The target is a minimum direct gap of 4.626 eV for Ba2SnO4 (I4/mmm). A deviation of up to 0.005 eV is acceptable. We change the strain along [110] under uniaxial stress and calculate with HSE06 in the unnamed plane-wave code. Before these calculations, the structures were relaxed. The method used for that step was r2SCAN. Keep in mind that only a few settings are available. They are -1, 0, +1 and +2 %.

The first run is at 0 %. It gives 4.724 eV. The target is lower than this. With only one run, the direction is unknown. So we also calculate at +1 %, which yields 4.678 eV. Let us use a straight line through the last two results. It suggests about +2.1 %. The closest setting we can run is +2 %. The result there is 4.628 eV. The result is close enough to the target of 4.626 eV. We can stop the search now.